Calculations with r2SCAN in the unnamed plane-wave code determine at which share of Se replaced by S the mean nearest-neighbour distance of AlGaIn2Se6 (R3) comes to 2.584 Å within 0.007 Å. The available settings are limited to 0, 33.3, 50, 83.3 and 100 %.

We start at 33.3 % and obtain 2.489 Å. The value falls short of the target. To find the direction, we run a second calculation at 50 %, which gives 2.460 Å. The last step went the wrong way, so we move to 0 %, on the other side. This gives 2.582 Å. The result meets the target of 2.584 Å within the tolerance, so the search stops after three runs.